## Finding the biaxial strain in the (001) plane that gives Al4As3P (Pmm2) a target volume per atom

We look for the biaxial strain in the (001) plane at which Al4As3P (Pmm2) has a volume per atom of 21.674 Å³, within 0.030 Å³, using r2SCAN calculations in VASP. Calculations are available only at the following settings: -2.4, -1.6, -0.8 and 0 %.

At 0 %, the result is 22.235 Å³. So far the result is too high. It is known that stretching a crystal usually gives it more volume. The search therefore continues with -0.8 % and obtains 22.047 Å³. A straight line through the last two runs reaches the target at about -2.39 %. The nearest available setting is -2.4 %, which gives 21.657 Å³. This meets the target: at -2.4 % the value is 21.657 Å³, after three runs.